Problem: which of 11 crystals of space group Cm has a band gap of 6.90 eV, within 0.20 eV? The band gap is calculated with PBE0@PBE in GPAW 26.7.0, one candidate at a time. The crystal structures had been relaxed with PBEsol beforehand. The following table lists the mean atomic mass of the candidates, which is known beforehand.

| candidate | mean atomic mass (u) |
|---|---|
| Al3GaP4 | 34.3 |
| Rb2BrClO6 | 38.2 |
| Mg3Zn3Se2S4 | 46.3 |
| Sn4P4I3Br | 88.3 |
| Ga2AsN | 57.1 |
| Mg3Hg3Se2S4 | 80.1 |
| CsPTeH2O3 | 42.7 |
| KPH2SO3 | 19.0 |
| Ga3AlN4 | 36.5 |
| Li3AlGa2S5O | 30.3 |
| Mg3Cd3Se2S4 | 58.0 |

In earlier results for crystals of space group Cm, the mean atomic mass and the band gap mostly move in opposite directions: a higher mean atomic mass, a smaller band gap. This trend guides the search among the candidates. First candidate: Mg3Cd3Se2S4, with 2.10 eV. Since the value is below the target, we move to a lower mean atomic mass and take KPH2SO3, whose mean atomic mass is 19.0 u. The result is 6.76 eV. This is the crystal that was looked for. The search took two runs.